## Which strain along [010] under uniaxial stress gives Si2GeSn3N8 (Pm) the density we want?

I want the density of Si2GeSn3N8 (Pm) to come to 5.142 g/cm³, within 0.005 g/cm³, and I search for the strain along [010] under uniaxial stress that achieves this with PET-OMat-S calculations in UPET. Keep in mind that the calculations cover just -1.5, -0.75, 0, +0.75 and +1.5 %. Values in between were not computed.

The first calculation is at 0 %. It gives 5.120 g/cm³.

The current result is too low. I use the fact that stretching a crystal usually lowers its density to choose the side, and run −1.5 %. The result is 5.173 g/cm³.

By a straight line through the two most recent points, the target lies at about −0.62 %. At −0.75 %, the closest setting I can use, I get 5.145 g/cm³.

Close enough: the search finishes here, after three runs in total.